This search looked for the thickness of a film with (11-20) faces that brought the electron affinity of TiSiC2 (P3m1) to 3.212 eV, within 0.020 eV, using r2SCAN calculations in VASP. The settings open to the runs were limited to 4.9, 6.5, 8.1 and 9.7 Å.

At 4.9 Å, the first result was 3.708 eV. Because the first run had already used an extreme setting and its value was too high, the search could only move in one direction. The next run used 6.5 Å, which gave 3.277 eV. Still short of the target, the search went further in the same direction, to 8.1 Å. The value there was 3.203 eV. That value was close enough to 3.212 eV, and the search stopped there, having taken three runs.